**Searching among crystals of three elements for a wanted band gap**

There are 8 crystals of three elements to choose from. The target is a band gap of 1.240 eV, with a tolerance of 0.200 eV. The candidates are calculated one after another with evGW0@r2SCAN in VASP. These calculations start from structures that had already been relaxed with PBEsol.

Each candidate has a known mean atomic mass. These values are given below.

| candidate | structure | mean atomic mass (u) |
|---|---|---|
| BaPtO3 | P6_3mc | 76.1 |
| BaNiO3 | P6_3mc | 48.8 |
| YIn3C3 | P6_3/mmc | 67.1 |
| KHS | Pmc2_1 | 24.1 |
| Mg3ZnTe4 | Cm | 81.1 |
| Si5SnN8 | I-4 | 26.5 |
| LiGaO2 | R-3m | 27.2 |
| AlTlSe2 | I4/mcm | 97.3 |

Among crystals of three elements, a higher mean atomic mass mostly goes with a smaller band gap. This is known from earlier results. It helps us choose the next candidate.

For the first run, I chose BaPtO3. Its calculated band gap is 4.191 eV.

The value lies above the target. A crystal with a higher mean atomic mass is therefore next. This is AlTlSe2, at 97.3 u. The result is 1.293 eV.

The target of 1.240 eV is met within the tolerance. The search over crystals took two runs.